We searched 10 crystals that contain cadmium for one with a maximum zone-centre phonon frequency without LO shift of 554.3 cm⁻¹ (within 20.0 cm⁻¹). Candidates were calculated one after another with MACE-MPA-0 in MACE. Each candidate's mean nearest-neighbour distance had been calculated earlier. These values are given below.

```
candidate          mean nearest-neighbour distance (Å)
MgZn2CdSe4 (Cm)                                   2.53
AlInCdO4 (Imma)                                   2.02
CdPbTe2O6 (Pm)                                    2.02
Mn2CdFe4Sn (R-3m)                                 2.58
ZnGa4CdO8 (F-43m)                                 2.03
CaCd (CsCl type)                                  3.34
MgCd3O4 (P3m1)                                    2.13
MnCdO3 (I4/mcm)                                   2.03
CaZnCdS3 (P3m1)                                   2.50
AlCdCuO3 (P3m1)                                   2.06
```

Among crystals that contain cadmium, a larger mean nearest-neighbour distance had mostly gone with a lower maximum zone-centre phonon frequency without LO shift in earlier results, and we chose candidates accordingly.

1. The first candidate was CaZnCdS3, and its maximum zone-centre phonon frequency without LO shift came out as 313.2 cm⁻¹.
2. Too low. The next candidate, AlInCdO4, had a smaller mean nearest-neighbour distance of 2.02 Å and came out at 628.0 cm⁻¹.
3. A linear estimate gave about 2.13 Å for the mean nearest-neighbour distance. The closest candidate left was MgCd3O4, with 2.13 Å, and it came out at 535.6 cm⁻¹.

That matched the target of 554.3 cm⁻¹, and no further crystals were checked.